Finding the biaxial strain in the (11-20) plane that sets the band gap of AlIn2P3 (P3m1)

The target is a band gap of 1.424 eV for AlIn2P3 (P3m1), with a tolerance of 0.020 eV. The biaxial strain in the (11-20) plane is varied, and each setting is calculated with HSE06@PBE in GPAW 26.7.0. All structures come from an earlier relaxation with PBE. Only the values -1, 0, +1 and +2 % can be sampled in the calculations.

The starting point is 0 %. It gives 1.770 eV.

Too high so far. To find the direction, a second run is made at +2 %, giving 1.418 eV.

This meets the target of 1.424 eV within the tolerance. The search ends.